The task is to find one of 14 crystals of space group R3m whose mean nearest-neighbour distance is 2.722 Å, within 0.030 Å. The mean nearest-neighbour distance is obtained from calculations with PBE in VASP, made for a single candidate at a time. The mean atomic mass is already known for every candidate and is listed in the table below.

```
candidate    mean atomic mass (u)
Ga3In2Sb5                  104.76
MgAlGaO4                    26.43
K3Li3AsP                    30.50
NbSiC2                      36.25
Mg2AsI                      62.61
Sc3GaInN5                   38.94
Co2NiPtSi8                  49.69
Ta2NbMoC4                   74.85
AlIn3Sb4                   107.31
AlGaIn2AsP3                 61.77
Al5SbAs3P                   51.24
Al3Ga2As5                   59.50
AlAuAsBr                    94.69
ScAuSeS                     88.24
```

Earlier results for crystals of space group R3m show that those with a higher mean atomic mass mostly have a larger mean nearest-neighbour distance as well, and this guides the choice among the candidates. The search starts with AlAuAsBr, and the result is 2.417 Å. Being too low, this points towards a higher mean atomic mass. The candidate AlIn3Sb4, with a mean atomic mass of 107.31 u, gives 2.802 Å. On a linear estimate from the last two results, the target corresponds to a mean atomic mass of roughly 104.69 u. The closest remaining candidate is Ga3In2Sb5, at 104.76 u, which yields 2.727 Å. That agrees with 2.722 Å within the tolerance, so this crystal is the one we were looking for.